**Search over the biaxial strain in the (110) plane for a target density in La2CoO4 (I4/mmm)**

We determine the biaxial strain in the (110) plane at which the density of La2CoO4 (I4/mmm) reaches 6.81 g/cm³ within 0.01 g/cm³, using MACE-MPA-0 calculations in MACE 0.3.16. Calculations are available only at the following settings: -2, -1, 0, +1 and +2 %.

At 0 %, the initial calculation yields 6.91 g/cm³. The current value is too high. Since stretching a crystal usually lowers its density, the next run uses +1 % and gives 6.85 g/cm³.

From a straight line through the last two runs, the target lies at about +1.7 %. The run at +2 %, the closest available setting, gives 6.78 g/cm³. No setting meets the tolerance. The target of 6.81 g/cm³ lies between the results for +1 % and +2 %, which are neighbouring settings, but neither result is close enough. The closest is +2 %, at 6.78 g/cm³. Linear interpolation between the two places the target at about +1.6 %.